We search 16 crystals that contain magnesium for a minimum direct gap of 5.690 eV, allowing a tolerance of 0.100 eV. Each candidate is treated individually with SIESTA at the PBE level. All calculations were performed on structures previously relaxed at the PBEsol level. The table below lists the previously known mean atomic mass of each candidate.

```
candidate   structure  mean atomic mass (u)
Mg2Zn2CdS5        R3m                  45.2
MgTe         wurtzite                  76.0
MgZnTe2           R3m                  86.2
MgZn2CdS4        P3m1                  49.5
Sr2MgWO6        Fm-3m                  47.9
MgScGaO4          R3m                  29.0
LaLuMgO4         I4mm                  57.5
MgCd3S4           R3m                  61.2
MgCd4Se5        I-4m2                  86.9
Mg2SiSnN4         I-4                  31.4
Mg2SiGeO6          R3                  24.5
Mg2Pd3O8       P6_3mc                  38.1
Mg4Ta2O9        P-3c1                  40.2
MgZnO2           R-3m                  30.4
MgCO3            R-3c                  16.9
CaMgO2           R-3m                  24.1
```

For crystals that contain magnesium, prior data suggest that the mean atomic mass and the minimum direct gap move in opposite directions: a higher mean atomic mass mostly coincides with a smaller minimum direct gap. This relation is used to guide the search. The first candidate is Mg2Zn2CdS5, with a calculated minimum direct gap of 2.008 eV. The result being too low, the search proceeds to MgCO3, whose mean atomic mass of 16.9 u is lower. It returns 5.675 eV. This crystal is therefore the one sought, and the search ends after two runs.